Among 14 crystals of three elements, the goal is a bulk modulus of 27 GPa, within 1 GPa. Candidates are calculated individually with rVV10 using the unnamed code.

For each candidate we already have the volume per atom from earlier calculations:

| candidate | structure | volume per atom (Å³) |
|---|---|---|
| Ge2Sb2Se5 | P-3m1 | 26.230 |
| Ge7SnTe4 | Cm | 30.206 |
| Ga4Te3Se | Pm | 30.201 |
| Ga2Fe2O5 | P-3m1 | 11.416 |
| Ge3As2P | C2/m | 23.738 |
| TiPtSe4 | P2/m | 22.595 |
| PdSeS | P2_1/c | 21.287 |
| PtSnS4 | P-3m1 | 21.329 |
| Ti2Te2C | I4/mmm | 23.033 |
| ZnWO4 | C2/c | 12.395 |
| GePbSe2 | R3m | 28.835 |
| TiMo3S8 | P-6m2 | 18.780 |
| Th2SeS5 | Pm | 26.851 |
| TiSeS | P6_3mc | 21.343 |

For crystals of three elements, earlier results show that those with a larger volume per atom mostly have a lower bulk modulus. That helps decide which candidate to try next.

The first candidate is TiMo3S8, with a bulk modulus of 55 GPa.

Too high, so the next choice is Th2SeS5, whose volume per atom is larger at 26.851 Å³. The result is 34 GPa.

From a straight line through the two most recent results, the target should sit at a volume per atom of about 29.541 Å³. The best match left is Ga4Te3Se at 30.201 Å³, giving 27 GPa.

So this is the one, and the search ends after three runs.